PBEsol calculations in GPAW are used to find, among 10 sheets that contain molybdenum, one with an effective electron mass of 0.404 mₑ. A result within 0.005 mₑ counts as a match. Candidates are calculated one by one. All calculations start from structures that had been relaxed with r2SCAN.

Below is the band gap for every candidate. These values were calculated earlier.

\begin{tabular}{lr}
\hline
candidate & band gap (eV) \\
\hline
W2MoSe2S4 & 1.644 \\
W2MoTe3Se2S & 1.228 \\
W2Mo2Te4Se3S & 1.260 \\
WMoTe2S2 & 1.024 \\
W2MoTe2Se2S2 & 1.386 \\
W2MoTeSe2S3 & 1.471 \\
WMoTe2SeS & 1.159 \\
W2Mo2Te4SeS3 & 1.107 \\
WMoTe2Se2 & 1.265 \\
W2MoTe4Se2 & 1.109 \\
\hline
\end{tabular}

The choice is guided by earlier results for sheets that contain molybdenum. In these, a larger band gap mostly comes with a smaller effective electron mass.

1. First candidate: W2MoTe4Se2, with an effective electron mass of 0.416 mₑ.
2. Above the target. The search turns to W2MoTe3Se2S, whose band gap is 1.228 eV, a larger value. Its result is 0.452 mₑ.
3. The run for W2MoTe3Se2S went the wrong way. The band gap evidently does not settle the outcome by itself. With the result too high, I selected W2MoTe2Se2S2, which has a larger band gap of 1.386 eV. It yielded 0.407 mₑ.

That is close enough to 0.404 mₑ. This crystal is the one looked for.